Which of the crystals that contain germanium has the wanted minimum direct gap

Let's find which of 9 crystals that contain germanium reaches a minimum direct gap of 0.496 eV, within 0.100 eV. The minimum direct gap of each candidate comes from r2SCANh in VASP, one at a time. Just so it's clear, the relaxation of the structures was done earlier, with PBE. The table gives the mean atomic mass for each candidate, which we have already.

```
candidate        mean atomic mass (u)
GeSnO3 (Amm2)                    47.9
SiGeO4 (Cmmm)                    27.5
Ti2ZnGeO6 (R3)                   33.0
Si7Ge (P-43m)                    33.7
SiGeO4 (P6_3)                    27.5
GeO2 (P4_2/mnm)                  34.9
Si6GeSn (P-42m)                  45.0
Si2Ge2Sn (R3m)                   64.0
Si3Ge (P-3m1)                    39.2
```

Among crystals that contain germanium, a higher mean atomic mass has mostly gone with a smaller minimum direct gap in earlier results, so we can use the mean atomic mass as a guide.

So we try Si3Ge first, and the minimum direct gap is 1.385 eV. We're over the target, so the next candidate should have a higher mean atomic mass. Si6GeSn has 45.0 u, and it comes out at 0.763 eV. A linear estimate from the last two results points to a mean atomic mass of roughly 47.5 u. So we take GeSnO3, whose mean atomic mass is 47.9 u, and get 3.550 eV. Against what the rule of thumb suggests, GeSnO3 takes us further from the target, which shows the mean atomic mass isn't the whole story. We're over the target, so the next candidate should have a higher mean atomic mass. Si2Ge2Sn has 64.0 u, and it comes out at 0.466 eV. So this crystal is the match, and the search ends after four runs.